### The minimum direct gap as a selection criterion for crystals that contain silver

The task is to find, among 11 crystals that contain silver, one with a minimum direct gap of 0.700 eV ± 0.100 eV. Candidates are calculated one after another with PBE+D3(BJ) in VASP. All calculations start from structures that were relaxed earlier with PBE. The table gives the known mean atomic mass of all candidates.

```
candidate   structure  mean atomic mass (u)
Li3AgBrCl3       I4mm                  39.4
Cu7AgO4          C2/m                  51.4
AgBS2           I-42d                  45.7
LiAgF2          I-42d                  38.2
LiAgF2           R-3m                  38.2
CuAg3I4          R-3m                 111.8
Ag2BrCl          Imma                  82.8
LaAgSO         P4/nmm                  73.7
LiAgF2         Pmn2_1                  38.2
LiAg3Cl4         C2/m                  59.0
AlAgSeS            Cc                  61.5
```

In earlier results for crystals that contain silver, those with a higher mean atomic mass mostly had a smaller minimum direct gap. This trend is used to decide which candidate to try next.

Starting with CuAg3I4, the calculated minimum direct gap is 0.297 eV.

The value is too low, so the search turns to a lower mean atomic mass: Ag2BrCl, at 82.8 u, gives 0.669 eV.

This value satisfies the tolerance, and the search among the crystals stops with this one.